Locating a prescribed substitution energy within carbon-doped crystals

Among 12 carbon-doped crystals, one with a substitution energy of 1.1 eV, within 0.1 eV, is wanted. Calculations with PBEsol in VASP 6.6.1 treat one candidate at a time. Previous calculations supply the change in volume per atom for all candidates. They are listed below.

```
candidate   crystal structure                                                              defect  change in volume (%)
AlGa4N5                   I-4                                           C-doped, cell of 30 atoms                  0.78
TaN                     P-62m                                           C-doped, cell of 36 atoms                  0.27
TaFeB                   P-62m                                           C-doped, cell of 27 atoms                 -0.40
ZrHfN2                 P4/mmm                                           C-doped, cell of 32 atoms                  0.50
Hf3AlN                   Cmcm                                           C-doped, cell of 30 atoms                  0.67
ZrTiVN3                  P3m1                                           C-doped, cell of 24 atoms                  0.54
Ga2AsN                    R3m                                           C-doped, cell of 28 atoms                 -0.59
Zr3Hf2NbN6               P2/m                                           C-doped, cell of 24 atoms                  0.64
HfTiN2                   Pmmm  C-doped, +0.5% biaxial strain in the (100) plane, cell of 32 atoms                  0.22
Sc3ZrN4                 Pm-3m                                           C-doped, cell of 32 atoms                  0.64
ZrTi4N5                  I4/m                                           C-doped, cell of 30 atoms                  0.43
SiP2                     Pa-3                                           C-doped, cell of 24 atoms                 -3.21
```

Earlier work on carbon-doped crystals shows a common tendency. Those with the larger change in volume per atom mostly also have the higher substitution energy. The next candidate is chosen with this in mind.

A first calculation for C-doped TaN gives a substitution energy of 1.6 eV. The value lies above the target. A smaller change in volume per atom is called for, and C-doped Ga2AsN, at -0.59 %, gives 1.1 eV. The tolerance is satisfied. The search ends with this crystal.